**Locating a crystal with a set band gap among crystals with the wurtzite structure**

Sought: one of 12 crystals with the wurtzite structure with a band gap of 1.583 eV, within 0.200 eV. Candidates are calculated one at a time with PBEsol in FLEUR. The crystal structures had been relaxed with LDA before these calculations.

Each candidate is listed with its known mean atomic mass:

| candidate | mean atomic mass (u) |
|---|---|
| AlSb | 74 |
| ZnO | 41 |
| SiGe | 50 |
| GaP | 50 |
| CdSe | 96 |
| AlAs | 51 |
| HgS | 116 |
| GaN | 42 |
| BN | 12 |
| AlN | 20 |
| InAs | 95 |
| AlP | 29 |

Earlier results for crystals with the wurtzite structure show that a higher mean atomic mass mostly goes with a smaller band gap. This guides the choice of candidates. CdSe is calculated first and gives 0.621 eV. The result lies below the target, so InAs is tried next, as its mean atomic mass is lower (95 u). It gives 0.000 eV. InAs gives a result further from the target, contrary to the rule of thumb. So more than mean atomic mass matters. To bring the value up, I go to a crystal with a lower mean atomic mass: AlAs (51 u). It gives 1.628 eV. The result is within the tolerance. This crystal is the one sought, found after three runs.